The question is which pressure brings the maximum zone-centre phonon frequency without LO shift of Li3P (P6_3/mmc) to 557 cm⁻¹, within 6 cm⁻¹. Calculations with PBEsol in GPAW answer it. The available settings are 0, 3, 6, 9 and 12 GPa. No others can be run.

The search starts at 3 GPa. The result is 525 cm⁻¹. The value is too low, and one run gives no direction. So the next run is at 0 GPa. It gives 489 cm⁻¹. A straight line through the last two runs reaches the target near 5.7 GPa. The nearest available setting is 6 GPa. It gives 556 cm⁻¹. The search is done. The setting 6 GPa gives 556 cm⁻¹, which meets the target.